## Exercise: the biaxial strain in the (0001) plane that gives In2SeS (P-6m2) a chosen mean nearest-neighbour distance

At what biaxial strain in the (0001) plane is the mean nearest-neighbour distance of In2SeS (P-6m2) equal to 2.5791 Å, within 0.0010 Å? We answer with r2SCAN+D3(BJ) runs in GPAW 26.7.0. Runs are possible only at -1, 0, +1 and +2 %.

Start at +1 %: the result is 2.5885 Å. With the value too high and given that stretching a crystal usually moves its atoms apart, the search moves to 0 %. Result: 2.5793 Å. Close enough to 2.5791 Å, within the tolerance. Done.